This entry searches 13 crystals of three elements for a transverse speed of sound of 3.0 km/s, allowing a deviation of 0.1 km/s. Each candidate is calculated separately with PET-MAD-S 1.6+D3(BJ) in UPET 0.3.1.

For each of the candidates, the volume per atom is already known from previous calculations and is shown below.

```
candidate  structure  volume per atom (Å³)
Zn3Te2S        I-4m2                24.874
ScInN2           R3m                14.931
AlGa2Sb3        P3m1                28.630
In6As5P         P3m1                27.537
RuAsP         Pmn2_1                15.485
Al5As3P2        Imm2                21.619
La2Br5Cl          Pm                30.029
GeSnO4       P-42_1m                10.585
GaInP2         P-4m2                22.542
Sc4GaN5          R3m                13.662
Zr3Si3N8        R-3m                10.789
AlIn4Sb5         R3m                33.288
Si3Sn3N8         P-6                12.994
```

The selection is guided by a trend found earlier for crystals of three elements: those with a larger volume per atom tend to have a lower transverse speed of sound.

La2Br5Cl is calculated first and gives 1.8 km/s.

A smaller volume per atom is called for, as the last value was too low. For Al5As3P2, with a volume per atom of 21.619 Å³, the calculation gives 3.7 km/s.

The last two results, joined by a straight line, suggest a volume per atom of about 24.717 Å³. Among the candidates not yet calculated, Zn3Te2S (24.874 Å³) is closest. It gives 2.3 km/s.

A straight line through the preceding two results points to a volume per atom of about 23.246 Å³. The candidate nearest this value is GaInP2 (22.542 Å³), for which 2.9 km/s is obtained.

This value agrees with the target of 3.0 km/s within the tolerance, so this crystal is the one sought.